### Reaching a chosen in-plane stress in YSc2Al2N5 (C2/m) by adjusting the biaxial strain in the (001) plane

Using VASP at the PBEsol level, we search for the biaxial strain in the (001) plane that brings the in-plane stress of YSc2Al2N5 (C2/m) to 2.089 GPa within 0.500 GPa. Within this study, simulations are restricted to -1, -0.5, +0.5 and +1 %.

A first calculation at -1 % returns -4.986 GPa. The value so far is too low. Since more stretching needs more tensile stress, the next run uses -0.5 % and gives -2.442 GPa. From a straight line through the two latest results, the target lies near +0.39 %. We use +0.5 %, the closest setting, and obtain 2.338 GPa. Since this matches the target of 2.089 GPa within the tolerance, no further runs are needed.

Below, the runs appear in the order in which they were made.

| strain (%) | in-plane stress (GPa) |
|---|---|
| -1 | -4.986 |
| -0.5 | -2.442 |
| 0.5 | 2.338 |